The aim is to find the pressure that gives Zn4TeSe3 (P-43m) a minimum direct gap of 0.81 eV, within 0.02 eV. This is worked out with a series of calculations using LDA in Elk. For the geometry, an earlier relaxation with PBE was used. Only 0, 2, 4 and 8 GPa are available as settings for the runs.

We start at 0 GPa and get 0.71 eV. The opening run sat at one end of the range of settings, and its value was too low. With only one direction left to explore, we move to 4 GPa, which produces 0.91 eV. Drawing a straight line through the last two results puts the target near 2.0 GPa. We take 2 GPa, the closest setting on offer, and get 0.82 eV. That is within the tolerance, so the search ends here after three runs.

All of the runs mentioned so far are collected below, in the order they were done.

```
pressure (GPa)  minimum direct gap (eV)
0                                  0.71
4                                  0.91
2                                  0.82
```